For Al8Sb4As3P (C2), the band gap is to be brought to 1.504 eV, within 0.007 eV, by varying the strain along [010] under uniaxial stress. Calculations with r2SCAN in VASP supply the values. Only the settings -1.5, -0.75, 0, +0.75 and +1.5 % can be computed.

The search begins at +0.75 %, which gives 1.520 eV. Since the value is too high and one run cannot indicate the direction, 0 % is tried next and gives 1.503 eV. This meets the tolerance. The search is complete.